The task is to find, among 11 films that contain carbon, one with an ionisation energy of 5.16 eV, to within 0.08 eV. Each candidate is calculated separately with PBE in VASP 6.6.1. For each candidate, the band gap is already known from previous calculations:

\begin{tabular}{lrrr}
\hline
candidate & crystal structure & film & band gap (eV) \\
\hline
SiSnC2(110) & I-42d & 8.4 Å & 0.332 \\
Li2CO3(001) & C2/c & 5.8 Å & 4.931 \\
GeSn4C3(11-20) & P3m1 & 3.8 Å & 0.625 \\
KYC4(010) & C2/m & 7.7 Å & 2.668 \\
Sc2SeC(11-20) & R-3m & 7.0 Å & 0.741 \\
ZnGeSeC(11-20) & R3m & 3.5 Å & 1.570 \\
SnC(110) & zinc blende & 9.0 Å, H-capped & 1.698 \\
SiC(110) & zinc blende & 7.8 Å, H-capped & 2.079 \\
TaGaC2(11-20) & R3m & 6.9 Å & 0.623 \\
CaC2(001) & Cmcm & 9.5 Å & 0.183 \\
CO2(100) & P4\_12\_12 & 4.1 Å & 4.765 \\
\hline
\end{tabular}

To choose among the candidates, we use what earlier results for films that contain carbon show: a larger band gap mostly comes with a higher ionisation energy.

For CaC2(001), the first candidate, the calculated ionisation energy is 2.18 eV. The value is too low. A larger band gap should help, so CO2(100) (4.765 eV) is next. Its result is 8.07 eV. A linear estimate through the last two results gives a band gap of about 2.501 eV. Next is KYC4(010), with 2.668 eV, the closest among the remaining candidates. The result is 5.71 eV. The last two points, on a straight line, reach the target at a band gap near 2.179 eV. The nearest candidate still untried is SiC(110) (2.079 eV), which gives 5.11 eV. The search ends with this crystal, after four runs.